The task is to find, among 10 films with (110) faces, one with an ionisation energy of 9.08 eV (within 0.09 eV). Candidates are calculated one by one using HSE06@PBE in GPAW 26.7.0. The geometries used here had been relaxed with PBEsol first.

Here is the band gap of each candidate, from earlier calculations.

| candidate | crystal structure | film | band gap (eV) |
|---|---|---|---|
| BaO(110) | rock salt | 11.7 Å | 2.83 |
| GaAgTe2(110) | I-42d | 4.4 Å | 2.56 |
| ZrHfO4(110) | I4_1/a | 5.4 Å | 4.76 |
| GaN(110) | – | 10 Å, Ga at the surface | 2.77 |
| Mg2As2O7(110) | C2/m | 10.2 Å | 5.42 |
| InAlN2(110) | P4/mmm | 8.8 Å | 1.49 |
| In2AsP(110) | I-42d | 8.4 Å | 1.65 |
| MgO(110) | – | 7 Å, Mg at the surface | 3.51 |
| AlN(110) | zinc blende | 7.7 Å | 3.57 |
| CsBr(110) | CsCl type | 12.0 Å | 5.05 |

Earlier results for films with (110) faces show that those with a larger band gap mostly have a higher ionisation energy. We use this to choose the next candidate.

1. For ZrHfO4(110), the first candidate, the calculation gives 6.42 eV.
2. The last result sits below the target. Next comes Mg2As2O7(110), with its larger band gap of 5.42 eV, and it gives 9.07 eV.

This is the one. No further candidates are needed.